### How to set the pressure so that GeO2 (rutile) reaches a chosen band gap

We want the pressure at which GeO2 (rutile) has a band gap of 1.71 eV, give or take 0.02 eV. The runs below use PBEsol in VASP 6.6.1. The settings available are 0, 3, 6 and 9 GPa. No other values can be run.

Starting at 0 GPa, the run gives 1.56 eV.

Since the opening run sat at an extreme of the available settings and fell short, there is only one direction left to go. The next choice is therefore 3 GPa, which gives 1.71 eV. That meets the target within the tolerance, and the search ends here.